The biaxial strain in the (001) plane at which Mn3Zn4Fe (P4/mmm) attains a volume per atom of 12.732 Å³, within 0.010 Å³, is sought through calculations with PBEsol in GPAW. Values exist only at 0, +1, +2 and +3 %, with no intermediate settings.

Initially, at 0 %, the value is 12.530 Å³. With the current value too low, the search moves to +1 %, because stretching a crystal usually gives it more volume. This setting gives 12.606 Å³. A straight line through the last two runs reaches the target at about +2.7 %, and the nearest available setting, +3 %, gives 12.728 Å³. As this lies within the tolerance, no further runs are needed. The search took three runs.